## Search among point defects in crystals that contain germanium for a given maximum gap near the Fermi level

Target for this search: a maximum gap near the Fermi level of 1.0 eV, within 0.1 eV, among 10 point defects in crystals that contain germanium. The candidates are calculated one by one with PBEsol in GPAW.

The table below lists the distance to the site's neighbours of the candidates, taken from previous calculations.

```
candidate  crystal structure                                          defect  mean distance to neighbours (Å)
Ca2Ge                   Pnma                                        12.5% As                            3.196
GeO2                P4_2/mnm                      Fe-doped, cell of 24 atoms                            1.881
GeC                     P3m1                       P-doped, cell of 30 atoms                            2.267
SiGeS4                   I-4                       P-doped, cell of 30 atoms                            2.287
Ge2TeSe                   Cm                                        11.1% Sb                            2.872
Si3Ge2                  Imm2                       P-doped, cell of 30 atoms                            2.363
GeSnS4                     –                                 16.7% Al, sheet                            2.450
SiGeO4                  Cmmm  6.25% N, +1% biaxial strain in the (001) plane                            1.873
ZrHfGe2O8              I-4m2                      Al-doped, cell of 36 atoms                            1.757
Ge2Bi2Se5                  –                                    5% Br, sheet                            3.038
```

The choice is guided by a trend seen in earlier results for point defects in crystals that contain germanium: where the distance to the site's neighbours is larger, the maximum gap near the Fermi level is mostly smaller. Starting with P-doped GeC, the result was 1.6 eV. The value lies above the target. The next calculation was for GeSnS4 with 16.7% Al, which has a larger distance to the site's neighbours (2.450 Å), and the result was 0.9 eV. The result matches the target of 1.0 eV, so this is the crystal that was looked for. The search took two runs.